Finding the biaxial strain in the (001) plane that gives Ba3ZrSn2O9 (Cmmm) a target band gap

The task is to find the biaxial strain in the (001) plane at which Ba3ZrSn2O9 (Cmmm) has a band gap of 2.01 eV, to within 0.02 eV. The calculations use PBE in GPAW. We can only run the calculation at the following settings: -2.25, -1.5, -0.75 and 0 %.

We begin with 0 %, which gives 1.87 eV. The first run used a setting at one end of the range, and its value came out too low. That leaves only settings on one side, so the next run uses -0.75 %, which gives 2.00 eV. That is within the tolerance, and the search ends here.